The question here is at which pressure the density of W4Si3Ge5 (Imm2) reaches 11.84 g/cm³, within 0.03 g/cm³. I answered it with HISS+SOC calculations in the unnamed plane-wave code. I could run the calculations only at the following settings: 0, 5, 10 and 15 GPa.

The first run, at 0 GPa, gave 11.58 g/cm³. The last result was too low, and because pressure raises the density, the following run used 5 GPa. It returned 11.82 g/cm³. This is within the tolerance, so the search ended there after two runs.